### Finding among crystals of space group P4/mmm a crystal with a target elastic constant C12

The exercise asked which of 14 crystals of space group P4/mmm had an elastic constant C12 of 116 GPa, within 6 GPa. The elastic constant C12 was calculated with rigid-ion Morse in LAMMPS 22 Jul 2025, one candidate at a time.

The mean nearest-neighbour distance of each candidate was already known from earlier calculations and is listed below.

| candidate | mean nearest-neighbour distance (Å) |
|---|---|
| MgCo3O4 | 2.12 |
| Mg2ZrTiO6 | 2.09 |
| SrZnO2 | 2.41 |
| Ba2GeSnO6 | 2.13 |
| Ba3Zr2TiO9 | 2.21 |
| SrZnSn2O6 | 2.18 |
| Ba3Ti2SnO9 | 2.17 |
| BaFe2SnO6 | 2.09 |
| SrTiAl2O6 | 2.00 |
| CaTiAl2O6 | 1.98 |
| Ba3TiSn2O9 | 2.19 |
| CaZrAl2O6 | 1.97 |
| Ba3ZrSn2O9 | 2.24 |
| BaTiAl2O6 | 2.02 |

Earlier data on crystals of space group P4/mmm showed a larger mean nearest-neighbour distance mostly paired with a lower elastic constant C12. The next candidate was chosen with this in mind.

1. A first run was made for SrZnO2, giving 72 GPa.
2. The value lay below the target, so the search moved to a smaller mean nearest-neighbour distance. For Ba3ZrSn2O9, with 2.24 Å, the calculation gave 91 GPa.
3. The linear estimate from the last two runs was a mean nearest-neighbour distance of about 2.02 Å. Among the crystals left, BaTiAl2O6, at 2.02 Å, was nearest, and its calculation gave 244 GPa.
4. Treating the last two results as lying on a straight line suggested a mean nearest-neighbour distance of about 2.20 Å, so Ba3Zr2TiO9, with 2.21 Å, was calculated next, yielding 91 GPa.
5. A straight line through the last two results put the target at a mean nearest-neighbour distance of about 2.18 Å. Of the remaining candidates, SrZnSn2O6 came nearest, at 2.18 Å, and gave 85 GPa.
6. The rule of thumb failed for SrZnSn2O6, whose result moved away from the target. Since mean nearest-neighbour distance evidently did not settle the matter alone, we carried on. Since the value was below the target, the search moved to a smaller mean nearest-neighbour distance with Ba2GeSnO6, at 2.13 Å, which gave 117 GPa.

This crystal fell within the tolerance, so the search was complete after six runs.